We searched 11 bismuth-doped crystals for a crystal whose substitution energy equals −0.63 eV to within 0.10 eV, calculating one candidate at a time with SevenNet-0 in SevenNet.

Values of the distance to the site's neighbours from earlier calculations are given for all candidates in the table that follows.

<table>
<tr><th>candidate</th><th>crystal structure</th><th>defect</th><th>mean distance to neighbours (Å)</th></tr>
<tr><td>Ir5Sn7</td><td>I4mm</td><td>Bi-doped, cell of 36 atoms</td><td>2.8049</td></tr>
<tr><td>Re3MoTe4S4</td><td>R3m</td><td>Bi-doped, cell of 48 atoms</td><td>2.8018</td></tr>
<tr><td>HfNi2Si2</td><td>I4/mmm</td><td>Bi-doped, cell of 25 atoms</td><td>2.5647</td></tr>
<tr><td>Si</td><td>diamond</td><td>Bi-doped, cell of 54 atoms</td><td>2.6512</td></tr>
<tr><td>SrNb2PbO6</td><td>P4/mmm</td><td>Bi-doped, cell of 40 atoms</td><td>3.0544</td></tr>
<tr><td>Si3Ge3N8</td><td>Imm2</td><td>Bi-doped, cell of 28 atoms</td><td>2.1130</td></tr>
<tr><td>Mg2Si</td><td>antifluorite</td><td>Bi-doped, cell of 48 atoms</td><td>2.9928</td></tr>
<tr><td>Ti2NbAs2C</td><td>P3m1</td><td>Bi-doped, cell of 24 atoms</td><td>2.8899</td></tr>
<tr><td>Ca4SiGe</td><td>P4/mmm</td><td>Bi-doped, cell of 24 atoms</td><td>3.2862</td></tr>
<tr><td>CoSbS</td><td>Pmn2_1</td><td>Bi-doped, cell of 24 atoms</td><td>2.6375</td></tr>
<tr><td>ZnS</td><td>wurtzite</td><td>Bi-doped, cell of 36 atoms</td><td>2.6015</td></tr>
</table>

Candidates were selected using the trend found earlier for bismuth-doped crystals: a larger distance to the site's neighbours mostly came with a lower substitution energy.

1. The search began with Bi-doped Si, which gave 1.00 eV.
2. As the last result was too high, the search moved to a larger distance to the site's neighbours and took Bi-doped Mg2Si (2.9928 Å), giving −0.06 eV.
3. From the last two results, a straight line indicated a distance to the site's neighbours of about 3.1765 Å. Of the crystals not yet calculated, Bi-doped Ca4SiGe (3.2862 Å) was closest and gave −0.65 eV.

This value agreed with the target of −0.63 eV within the tolerance, and the crystal was taken as the one sought.